## Minimum direct gap of BP (wurtzite) as a function of biaxial strain in the (11-20) plane, and where it meets the target

For BP (wurtzite), the aim is to find the biaxial strain in the (11-20) plane at which the minimum direct gap becomes 2.81 eV, within 0.02 eV. This was done with LDA, using GPAW. The crystal structures were relaxed beforehand with a different method, PBEsol. I should say that runs are possible at 0, +0.8, +1.6 and +2.4 % and at nothing in between.

The first run, at +0.8 %, gave 2.73 eV. That is too low, and from one run alone it isn't clear which way to go, so the second run was at 0 %. It gave 2.81 eV. This result is close enough to 2.81 eV, so no further runs are needed. The search took two runs in total.